Which of 11 crystals that contain boron has an elastic constant C11 of 278.81 GPa, within 10.00 GPa? The elastic constant C11 is calculated for one candidate at a time, with PET-OMat-S in UPET 0.3.1. The formation energy of every candidate is known from earlier calculations. Here they are.

| candidate | formation energy (eV/atom) |
|---|---|
| B4As2PN (R3m) | 0.017 |
| Mg2CrB6 (P6/mmm) | -0.190 |
| InAg2BSe4 (I-4) | -0.241 |
| Ga3InBBi5 (R3m) | 0.291 |
| B4PN3 (P3m1) | -0.650 |
| GaB5P6 (P31m) | -0.307 |
| AlGaBP3 (P3m1) | -0.252 |
| Al2BAs2P (P3m1) | -0.206 |
| Ga2BP3 (I-4m2) | -0.226 |
| LaLuIr6B4 (P6/mmm) | -0.658 |
| LaGdB8C4 (I4/mmm) | 0.002 |

We can use a trend here. Earlier results for crystals that contain boron show that the elastic constant C11 is mostly lower where the formation energy is higher. This points to the next candidate. For Ga3InBBi5, the first candidate, the calculation gives 57.44 GPa. Below target, so the search turns to a lower formation energy. Mg2CrB6 has -0.190 eV/atom and gives 466.21 GPa. Next comes a linear estimate: a formation energy of about 0.031 eV/atom. That points to B4As2PN, whose formation energy is 0.017 eV/atom. It gives 75.78 GPa. Linear estimate: formation energy near -0.091 eV/atom. Of the remaining crystals, LaGdB8C4 is closest (0.002 eV/atom). The calculation gives 278.64 GPa. This is within the tolerance. It is the crystal we were looking for.